Search among crystals that contain nitrogen for a target longitudinal speed of sound

Which of 12 crystals that contain nitrogen has a longitudinal speed of sound of 5.24 km/s, within 0.10 km/s? The longitudinal speed of sound is calculated with PET-MAD-S 1.6 in UPET 0.3.1, one candidate at a time.

Candidates with their known mean atomic mass:

| candidate | structure | mean atomic mass (u) |
|---|---|---|
| Zr4Al2CN | P-3m1 | 56 |
| ScAl3In4N8 | Cm | 44 |
| Nb6CN5 | P2/m | 53 |
| HfTiN2 | P4/nmm | 64 |
| Ti3NbN4 | P4/mmm | 37 |
| Y5InN6 | P2/m | 54 |
| HfTaW2N4 | Cm | 98 |
| AlInSbN | Cm | 69 |
| Al2W4CN | P-3m1 | 102 |
| AlBN2 | P-4m2 | 16 |
| Zr3HfIn4N8 | I4mm | 64 |
| TaVN | P3m1 | 82 |

Past results for crystals that contain nitrogen: where the mean atomic mass is higher, the longitudinal speed of sound is mostly lower. Choosing candidates on that basis.

First candidate: AlBN2, longitudinal speed of sound 12.41 km/s. The value is too high, so the next pick has a higher mean atomic mass. HfTaW2N4, with 98 u, gives 5.98 km/s. That is above the target. Moved to a higher mean atomic mass with Al2W4CN, at 102 u. Result: 5.29 km/s. This is the crystal sought (target 5.24 km/s). Search stopped after three runs.